Choice of biaxial strain in the (010) plane for a target in-plane stress in GaInS3 (Cmc2_1)

For GaInS3 (Cmc2_1), the in-plane stress is to be brought to -1.0 GPa, within 0.2 GPa, by choice of biaxial strain in the (010) plane. Each run is a calculation with rVV10 in the unnamed code. The calculations are restricted to the settings -1.5, -0.75, +0.75 and +1.5 %.

The search begins at +0.75 %, where the value is 0.9 GPa.

The current result is too high. It is known that more stretching needs more tensile stress. The search therefore moves to -0.75 %, which yields -0.9 GPa. The result lies within the tolerance, and the search stops here, after two runs.